**Adjusting biaxial strain in the (001) plane to reach a specified in-plane stress in BP (zinc blende)**

The aim is to find the biaxial strain in the (001) plane at which BP (zinc blende) has an in-plane stress of 8.793 GPa, within 1.000 GPa. Each run is an LDA calculation in CP2K. Runs are possible at -3, -1.5, +1.5 and +3 % only.

At +1.5 %, the result is 5.756 GPa. Value too low. The correction follows from the fact that more stretching needs more tensile stress, so +3 % is run next and gives 10.921 GPa. +1.5 % and +3 % are adjacent and their results straddle 8.793 GPa. Neither is close enough. +3 % gives the smaller deviation, with 10.921 GPa. On a straight line, 8.793 GPa would be reached at about +2.4 %.